## Reaching a target minimum direct gap for YAgO2 (P6_3/mmc) by adjusting the biaxial strain in the (11-20) plane

In this example we search for a value of the biaxial strain in the (11-20) plane. At that value, the minimum direct gap of YAgO2 (P6_3/mmc) should be 2.922 eV, give or take 0.005 eV. We use PBEsol in VASP 6.6.1 for every run. Only the following settings can be chosen for a run: -1.5, -1, -0.5 and 0 %.

The first run is at −1.5 %. It gives 2.950 eV. The first run sat at one end of the range of settings, and its result came out too high. That leaves settings on one side only. The next run, at −1 %, gives 2.921 eV. This is within the tolerance. So the search stops here.